We now ask which of 11 crystals that contain nickel has a mean nearest-neighbour distance of 2.1699 Å, within 0.0200 Å. The mean nearest-neighbour distance is calculated with PET-OMat-S in UPET 0.3.1, one candidate at a time. We already know the mean atomic mass of each crystal, and the table gives these values.

| candidate | mean atomic mass (u) |
|---|---|
| Ni3RuSi2Ge2 (Pm) | 59.8 |
| In3Ni6CuAg2 (P-6m2) | 81.3 |
| NiCuAgSn (R3m) | 87.2 |
| La2Zn2CoNi7 (P-6m2) | 73.2 |
| Al4Ni3Ag (Cmmm) | 49.0 |
| Mn2Ni3O5 (R-3m) | 36.6 |
| BaNi2GeAs (C2/m) | 80.5 |
| Al6Ni3PtRu2 (P4/mmm) | 61.3 |
| Al2CoNi5 (I4/mmm) | 50.8 |
| ScNi5 (P6/mmm) | 56.4 |
| Co4NiPt3B4 (Amm2) | 76.9 |

The choice is guided by what earlier results show for crystals that contain nickel. Within this group, a higher mean atomic mass mostly comes with a larger mean nearest-neighbour distance.

Our starting candidate is NiCuAgSn. Its mean nearest-neighbour distance turns out to be 2.6083 Å.

We are above the target, and a crystal with a lower mean atomic mass comes next: Al2CoNi5, at 50.8 u. Its result is 2.5101 Å.

That lies above the target, so we look for a lower mean atomic mass. The choice is Mn2Ni3O5, whose mean atomic mass is 36.6 u, and the result is 2.1608 Å.

That matches the target of 2.1699 Å, so this is the crystal we wanted, and the search is complete after three runs.